**Which of the crystals that contain sulfur has the wanted minimum direct gap**

Problem: which of 12 crystals that contain sulfur has a minimum direct gap of 0.25 eV, to within 0.03 eV? We calculate the minimum direct gap with PBE+D3 in GPAW 26.7.0, one candidate at a time. We did not relax the structures again, since they had already been relaxed with PBE+D3(BJ). The mean atomic mass is already known for every candidate and is listed below.

```json
[
  {"candidate": "In2SeS", "structure": "R3m", "mean atomic mass (u)": 85.17},
  {"candidate": "GaInS2", "structure": "P-6m2", "mean atomic mass (u)": 62.17},
  {"candidate": "GaIn5Se5S", "structure": "P3m1", "mean atomic mass (u)": 89.23},
  {"candidate": "Bi2TeSeS", "structure": "R3m", "mean atomic mass (u)": 131.32},
  {"candidate": "Bi2Te2S", "structure": "R3m", "mean atomic mass (u)": 141.04},
  {"candidate": "CdSnS2", "structure": "R3m", "mean atomic mass (u)": 73.81},
  {"candidate": "GaIn3Se3S", "structure": "P3m1", "mean atomic mass (u)": 85.39},
  {"candidate": "SnSeS", "structure": "P2/m", "mean atomic mass (u)": 76.58},
  {"candidate": "BiSbS3", "structure": "R3m", "mean atomic mass (u)": 85.38},
  {"candidate": "GaInSeS", "structure": "P-6m2", "mean atomic mass (u)": 73.89},
  {"candidate": "GaInSeS", "structure": "R3m", "mean atomic mass (u)": 73.89},
  {"candidate": "Ga2SeS", "structure": "P-3m1", "mean atomic mass (u)": 62.62}
]
```

In earlier work on crystals that contain sulfur, crystals with a higher mean atomic mass mostly had a smaller minimum direct gap. We rely on this trend, within crystals that contain sulfur, to pick the next candidate. Our first candidate, In2SeS, gives 0.55 eV. That is too high, so the next candidate has a higher mean atomic mass: GaIn5Se5S, with 89.23 u. It gives 0.26 eV. That makes it the crystal we set out to find.